### Searching over the biaxial strain in the (001) plane for a target band gap in YScO3 (P2/m)

For YScO3 (P2/m), which biaxial strain in the (001) plane gives a band gap of 3.518 eV, to within 0.005 eV? Calculations with PBE, run in GPAW 26.7.0, will tell us. Calculations are possible at -1, -0.5, 0, +0.5 and +1 %, but not at any setting in between.

The first run, at 0 %, gives 3.533 eV.

That value is too high, but a single run does not show in which direction to move. A second run at −1 % gives 3.578 eV.

A linear estimate from the last two runs puts the target at about +0.33 %. The nearest setting we can use is +0.5 %, giving 3.507 eV.

No available setting meets the target. The results for the neighbouring settings 0 % and +0.5 % bracket 3.518 eV, yet both lie outside the tolerance. The best we can do is +0.5 %, which gives 3.507 eV, and linear interpolation puts the target at roughly +0.29 %.